At which biaxial strain in the (100) plane does Zr2HfN3 (I4/mmm) have a strain normal to the plane of −1.33 %? A deviation of up to 0.10 % is accepted. The search uses PBEsol calculations run in Quantum ESPRESSO. No runs can be made at settings other than -2, -1, +1 and +2 %.

The search starts at −2 %. The result is 1.44 %. The current value is too high. It is known that a crystal that is stretched in a plane usually gets thinner across it. The next setting is chosen on that basis. The run uses +1 %. It gives −0.67 %. A straight line through the last two runs reaches the target at about +1.9 %. The nearest available setting is +2 %. It gives −1.31 %. This matches the target of −1.33 % closely enough. The search ends.